This workflow searches 14 chlorine-doped crystals for a change in volume per atom of 3.44 %, accepting results within 0.30 %. Each candidate is calculated in turn with PBEsol in VASP 6.6.1.

The candidates and their distance to the site's neighbours, as found in earlier calculations, are as follows.

| candidate | crystal structure | defect | mean distance to neighbours (Å) |
|---|---|---|---|
| CoSbS | P2_13 | Cl-doped, cell of 24 atoms | 2.4458 |
| Ba3Zr2O7 | I4/mmm | Cl-doped, cell of 24 atoms | 2.4363 |
| ZnCdSeS | Pmm2 | Cl-doped, cell of 32 atoms | 2.6915 |
| TiN | NiAs type | Cl-doped, cell of 36 atoms | 2.2892 |
| LiO | P-62m | Cl-doped, cell of 36 atoms | 2.3142 |
| AlInO3 | R-3 | Cl-doped, cell of 40 atoms | 2.3460 |
| Si2SnO6 | C2 | Cl-doped, cell of 36 atoms | 2.2486 |
| ZrHf2TiN4 | Pmmm | Cl-doped, cell of 32 atoms | 2.4669 |
| SiC | P6_3mc | Cl-doped, cell of 32 atoms | 2.3730 |
| TiIrO4 | Cmmm | Cl-doped, cell of 24 atoms | 2.3458 |
| ThN | rock salt | Cl-doped, cell of 32 atoms | 2.7144 |
| MgO | rock salt | Cl-doped, cell of 32 atoms | 2.3584 |
| Sn3TeSe2 | P-3m1 | Cl-doped, cell of 24 atoms | 3.1129 |
| Sn3Te2Se | P-3m1 | Cl-doped, cell of 24 atoms | 3.0617 |

For chlorine-doped crystals, earlier calculations indicate that a smaller change in volume per atom mostly accompanies a larger distance to the site's neighbours. The candidates are ranked accordingly.

The search starts with Cl-doped AlInO3. Its change in volume per atom comes out at 4.12 %. Since the value is too high, Cl-doped SiC is tried next because of its larger distance to the site's neighbours of 2.3730 Å. Its result is 4.01 %. The result lies above the target. We therefore move to a larger distance to the site's neighbours and try Cl-doped Ba3Zr2O7 (2.4363 Å), which gives 4.98 %. The rule of thumb fails for Cl-doped Ba3Zr2O7, whose result lies further from the target. The distance to the site's neighbours alone does not decide the outcome, and the search carries on. As the value exceeds the target, a crystal with a larger distance to the site's neighbours is chosen next. This is Cl-doped ZrHf2TiN4, at 2.4669 Å, and the result is 3.26 %. As this falls within the tolerance, the search ends with this crystal after four runs.